Among 10 films that contain manganese, which one has a surface energy of 0.49 J/m², within 0.06 J/m²? Calculations with PBE in VASP check one candidate at a time.

Earlier calculations give the mean nearest-neighbour distance of each candidate. The table lists them.

```
candidate       crystal structure    film  mean nearest-neighbour distance (Å)
MnCdTe2(10-10)              P-3m1   7.3 Å                               2.8609
CaMnBi2(100)               P4/nmm   6.8 Å                               2.9827
MnTe(11-20)             NiAs type   4.2 Å                               2.7761
MnAlInCu(110)                P4mm   4.2 Å                               2.5847
CaMnSi(100)                P4/nmm   3.9 Å                               2.5583
MnCo2Pd(110)                 P4mm   5.8 Å                               2.4599
MnSi(001)                   P2_13   6.8 Å                               2.3487
MnFeNi2(110)                 Pmmm   4.2 Å                               2.3855
MnGa(110)                  P4/mmm   7.7 Å                               2.6281
Na2MnCl4(010)                Pbam  18.1 Å                               2.5930
```

We choose by mean nearest-neighbour distance. For films that contain manganese, a larger mean nearest-neighbour distance has mostly gone with a lower surface energy.

The calculation for MnFeNi2(110) comes first. It gives a surface energy of 1.81 J/m².

Too high. Next is MnTe(11-20), whose mean nearest-neighbour distance is larger (2.7761 Å). The result is 0.20 J/m².

Too low. Next is MnGa(110), whose mean nearest-neighbour distance is smaller (2.6281 Å). The result is 1.41 J/m².

Answer: none. After three runs, the wanted mean nearest-neighbour distance should fall between 2.6281 Å and 2.7761 Å. None of the remaining candidates has a mean nearest-neighbour distance in that interval. The nearest result was MnTe(11-20)'s, at 0.20 J/m².